## A crystal of the required shear modulus among crystals of three elements

Out of 11 crystals of three elements, the aim was to find one with a shear modulus of 33 GPa, allowing 1 GPa. Candidates were calculated one after another with PBE+D3(BJ) in the unnamed plane-wave code.

Each candidate's volume per atom had been calculated earlier. The values were as follows.

| candidate | structure | volume per atom (Å³) |
|---|---|---|
| Hf2SnSe6 | P-3m1 | 24.8 |
| YGaN2 | P-4m2 | 14.6 |
| Ti2SnS6 | P-3m1 | 19.7 |
| WSeS | P-6m2 | 18.6 |
| Zr3Se5S | Cm | 24.0 |
| GaTlS2 | P-6m2 | 24.5 |
| CdPbI4 | P3m1 | 38.4 |
| Cd3Br2Cl4 | P-1 | 26.6 |
| Sc2I3Br3 | R3 | 33.7 |
| SiGeP2 | Cm | 19.5 |
| HfSeS | P3m1 | 23.0 |

Earlier data on crystals of three elements showed a larger volume per atom mostly paired with a lower shear modulus. The next candidate was chosen with this in mind.

For the first candidate, WSeS, the calculation gave 47 GPa.

Since the last result was too high, a candidate with a larger volume per atom was taken. For Cd3Br2Cl4 (26.6 Å³), 9 GPa was obtained.

From the last two results, a linear estimate gave a volume per atom of about 21.5 Å³. Of those not yet calculated, HfSeS was nearest at 23.0 Å³. It gave 27 GPa.

According to a straight line through the two latest points, the target corresponded to a volume per atom near 21.8 Å³. We chose Ti2SnS6, whose volume per atom of 19.7 Å³ came closest, and obtained 28 GPa.

The value lay below the target, so the search moved to a smaller volume per atom. For SiGeP2, with 19.5 Å³, the calculation gave 33 GPa.

The result was within the tolerance of the target, which identified this crystal as the one sought.